The goal was to identify which of 15 crystals that contain silicon has an effective hole mass of 2.17 mₑ to within 0.10 mₑ. For this purpose, the effective hole mass was calculated with LDA in GPAW 26.7.0, one candidate after another. Structural relaxation had been carried out separately with r2SCAN before the properties were computed. Values of the minimum direct gap for all candidates are available from earlier calculations and are listed below.

| candidate | minimum direct gap (eV) |
|---|---|
| MgZnSi2As4 (I-4) | 1.0 |
| Si2GeSnO8 (P-1) | 2.5 |
| Hf3Si5C8 (P-4) | 0.4 |
| ZrSi5C6 (P3m1) | 1.0 |
| CdSiAs2 (I-42d) | 0.4 |
| Si5GeN8 (Cc) | 4.3 |
| SiSn3O8 (R-3) | 1.4 |
| Cd4SiSnO8 (P2/m) | 0.7 |
| ZnSiAs2 (I-42d) | 1.0 |
| ZrSi2GeO8 (Cm) | 4.2 |
| Si3SnO8 (P3m1) | 3.2 |
| LuYSi2O7 (C2/c) | 4.6 |
| Zr3Si5C8 (P-4) | 0.3 |
| ZrSi2GeO8 (P-1) | 2.5 |
| Ti3Si5C8 (P-4) | 0.9 |

For crystals that contain silicon, a larger minimum direct gap has mostly been found alongside a larger effective hole mass in earlier results, which informed the order in which candidates were examined. For the first candidate, ZrSi2GeO8 (P-1), we obtain an effective hole mass of 1.62 mₑ. This is below the target, so we turned to a crystal with a larger minimum direct gap, namely Si3SnO8 (3.2 eV), which gives 2.13 mₑ. With agreement within the tolerance, this crystal is the one sought, found after two runs.